At which biaxial strain in the (001) plane does the minimum direct gap of SiGe3Sn2N8 (Cm) come to 1.01 eV, within 0.01 eV? This is determined by calculations with vdW-DF-cx in VASP. Prior to these calculations, all structures had been relaxed with PBEsol. No settings other than 0, +0.5, +1 and +1.5 % can be run.

The initial calculation is made at +0.5 % and returns 1.12 eV. The result lies above the target. A second run at +1.5 % is made to find the direction and yields 1.01 eV. That meets the target of 1.01 eV within the set tolerance, so no further runs are needed.